Finding the pressure at which SeCO (R3m) reaches a target lattice parameter a

This search targets a lattice parameter a of 6.22 Å (within 0.04 Å) for SeCO (R3m) by varying the pressure. All runs use HSE06+D3 in VASP 6.6.1. For this question I was limited to 0, 1, 2 and 4 GPa.

A first calculation at 0 GPa results in 6.65 Å. At this point my result was too high. It is known that pressure usually shortens the lattice parameters, so the next setting I chose was 1 GPa, and it yielded 6.23 Å. The result agrees with 6.22 Å within the tolerance, which concluded the search. In total I made two runs.